## Which strain along a shortest lattice vector under uniaxial stress brings Bi2Sb2Te5Se (single layer) to the wanted film height

Here is how I looked for the strain along a shortest lattice vector under uniaxial stress that brings the film height of Bi2Sb2Te5Se (single layer) to 7.42 Å, within 0.01 Å. All runs used PBEsol in GPAW 26.7.0. Runs are possible at 0, +0.75, +1.5 and +3 % and at no setting in between.

At +0.75 %, the first result was 7.44 Å. Since the value was too high and a single run gives no direction, I tried 0 % next and got 7.46 Å. A linear estimate from the last two runs gives about +1.50 %. Running at +1.5 %, the nearest setting available, gave 7.42 Å. With that, the target of 7.42 Å is met within the tolerance, and the search is done.

All of the runs above are collected here in the order I ran them.

\begin{tabular}{lr}
\hline
strain (\%) & height (Å) \\
\hline
0.75 & 7.44 \\
0 & 7.46 \\
1.5 & 7.42 \\
\hline
\end{tabular}